The aim is to identify, among 9 crystals of space group P-6m2, a crystal whose static permittivity is 6.3 within 0.3. Candidates are calculated sequentially with PBE, using VASP.

The table below lists the minimum direct gap of each candidate, taken from earlier calculations.

| candidate | minimum direct gap (eV) |
|---|---|
| Ca2SeS | 2.8 |
| Cs3BrCl2 | 4.4 |
| Rb3BrCl2 | 4.2 |
| Al2CuAgO4 | 1.8 |
| Y2Te2S | 1.5 |
| WN2 | 1.4 |
| Y2MgSe4 | 1.6 |
| KSrCO3F | 4.1 |
| LiScO2 | 3.1 |

Among crystals of space group P-6m2, a larger minimum direct gap has in earlier results mostly gone with a lower static permittivity, and the choice is made accordingly.

Al2CuAgO4 is calculated first. Its static permittivity is 10.2. As the result lies above the target, LiScO2 is chosen next for its larger minimum direct gap of 3.1 eV. It yields 14.6. The result for LiScO2 moved away from the target, contrary to the rule of thumb, so the minimum direct gap alone does not determine the outcome. The search continues. Since the value exceeds the target, the search moves to a larger minimum direct gap and takes Cs3BrCl2 (4.4 eV). Its result is 6.4. This meets the target within the tolerance, and the crystal sought is thus identified.